Which of 11 films that contain niobium has an ionisation energy of 6.6 eV, within 0.2 eV? We calculate the ionisation energy for one candidate at a time, with r2SCAN in the unnamed plane-wave code. Here is the band gap of each candidate, as known from earlier calculations.

```
candidate      crystal structure    film  band gap (eV)
LaNbO4(110)                 C2/c   9.8 Å          4.257
NbRuSb(110)         half-Heusler   8.7 Å          0.184
NbBiO4(110)               Cmc2_1  11.3 Å          3.048
MgTaNbO6(100)            P-42_1m   9.5 Å          3.302
Nb2O5(010)                  Pmmn  12.9 Å          1.776
NaNbO3(11-20)                R3c   8.2 Å          3.327
Ba2YNbO6(110)              Fm-3m   6.0 Å          2.761
HfNbO4(010)                 Pmmn   7.2 Å          0.191
YNbO4(010)                  C2/c   5.5 Å          4.572
LiNbO2(11-20)           P6_3/mmc   5.7 Å          0.204
Nb2AsP(010)                 Imm2   3.4 Å          0.174
```

We draw on earlier results for films that contain niobium. In these, a larger band gap mostly means a higher ionisation energy. That steers the choice.

1. First we calculate NaNbO3(11-20). We get 7.5 eV.
2. The result lies above the target. The next candidate needs a smaller band gap. We take NbBiO4(110) (3.048 eV) and get 6.7 eV.

So this crystal is the one we want. The search ends.